### The ionisation energy of films with (010) faces and the choice of one crystal to match a target

Out of 17 films with (010) faces, the aim was to find one with an ionisation energy of 5.46 eV, allowing 0.10 eV. Candidates were calculated one after another with PBEsol in VASP. Before these calculations, the crystal structures had been relaxed with PBE.

Each candidate's band gap had been calculated earlier. The values were as follows.

```
candidate        crystal structure              film  band gap (eV)
BeCd2Se2S(010)                Imm2            18.4 Å            1.2
Li2PdO2(010)                  Immm             5.7 Å            1.0
HfSiO4(010)                   Cmmm             9.8 Å            1.0
Si2N2O(010)                 Cmc2_1             5.5 Å            2.5
Si2Sn(010)                    Imm2  18.6 Å, H-capped            0.4
SiO2(010)                   Pna2_1             7.1 Å            3.5
TlAgTe(010)                   Pnma             7.4 Å            0.9
Na2S(010)                     Pnma             6.5 Å            1.8
Sn3Te2(010)                 P2_1/m             4.0 Å            0.3
Sc3AlN4(010)                  C2/m             7.8 Å            0.6
CaMgF4(010)                   Cmmm             3.6 Å            3.9
GeSnTeS(010)                    Cm             4.2 Å            1.0
SnSiO4(010)                   Cmmm            13.0 Å            1.4
HfO2(010)                   Pca2_1            10.1 Å            3.5
CdSb(010)                     Pbca             8.4 Å            0.6
Ta2O5(010)                    Cmmm             6.6 Å            1.8
HfTi2Si3C6(010)                 Cm            14.5 Å            0.5
```

Earlier data on films with (010) faces showed a larger band gap mostly paired with a higher ionisation energy. The next candidate was chosen with this in mind.

The first candidate was CdSb(010), whose ionisation energy came out as 4.52 eV.

Since the value was below the target, the search moved to a larger band gap with SnSiO4(010), at 1.4 eV, which gave 7.35 eV.

From the last two results, a linear estimate gave a band gap of about 0.9 eV. Of those not yet calculated, TlAgTe(010) was nearest at 0.9 eV. It gave 4.71 eV.

The last value fell short of the target, so BeCd2Se2S(010), with its larger band gap of 1.2 eV, was calculated next, giving 5.46 eV.

The result was within the tolerance of the target, which identified this crystal as the one sought.